Here's the question. We have 10 crystals that contain magnesium. Which one has a band gap of 1.58 eV, within 0.20 eV? We calculate the band gap with LAK in VASP, one candidate at a time. The geometries here were relaxed with PBEsol first. These calculations used them as they were. The table lists the mean atomic mass for each candidate. We have those numbers already.

| candidate | mean atomic mass (u) |
|---|---|
| MgPb4TeSe4 (R3m) | 129.7 |
| MgSc (CsCl type) | 34.6 |
| MgCd3Te2SeS (Pmm2) | 91.0 |
| MgPb2S3 (Pmn2_1) | 89.1 |
| Mg4ZrSiO8 (C2/m) | 24.6 |
| Mg4ZnO5 (R-3m) | 24.3 |
| Mg2ZnCuO4 (Pmmm) | 30.2 |
| Na2MgSe2 (Ibam) | 45.6 |
| Mg2AgAuSb2 (P-4m2) | 99.5 |
| Y2MgNiAu (Cmmm) | 91.6 |

In crystals that contain magnesium, earlier results link the two the other way round. A higher mean atomic mass mostly means a smaller band gap. We let that steer the choice.

We start with Mg2AgAuSb2. Its band gap comes out at 0.00 eV.

Below target. Next is Na2MgSe2, whose mean atomic mass is lower, at 45.6 u. We get 3.18 eV.

Above target. Next is MgCd3Te2SeS, whose mean atomic mass is higher, at 91.0 u. We get 1.53 eV.

Good. This is the crystal we wanted.